The aim is to find the strain along [11-20] under uniaxial stress that gives SnS2 (P6_3mc) a transverse strain of -0.260 %, to within 0.050 %. Runs with r2SCAN+D3(BJ) in VASP 6.6.1 settle the question. Runs are available only at the following settings: -2, -1, +1 and +2 %.

The first calculation is done at -2 % and comes out at 0.473 %. At this point the value is too high. We know that a crystal that is stretched in one direction usually shrinks across it. Following that, the next choice is -1 %, and the result is 0.233 %. A straight line through the last two runs reaches the target at about +1.1 %. The nearest available setting is +1 %, which gives -0.274 %. This is close enough to -0.260 %, so no further runs are needed.